The task is to find the strain along [110] under uniaxial stress at which Ba2SnO4 (I4/mmm) has a band gap of 3.381 eV, within 0.006 eV, using r2SCAN in VASP. Calculations are available only at the following settings: -1, 0, +1 and +2 %.

The search begins at +2 %, with a result of 3.341 eV.

Because the first setting lay at the limit of the range and the value came out too low, only one side is left to search. The run at 0 % gives 3.422 eV.

A straight line through the two latest runs gives about +1.0 %. Rounded to the nearest setting, +1 %, the run yields 3.383 eV.

At +1 %, the result of 3.383 eV meets the target. In all, three runs were made.

The complete sequence of runs is summarised below.

```
strain (%)  band gap (eV)
2                   3.341
0                   3.422
1                   3.383
```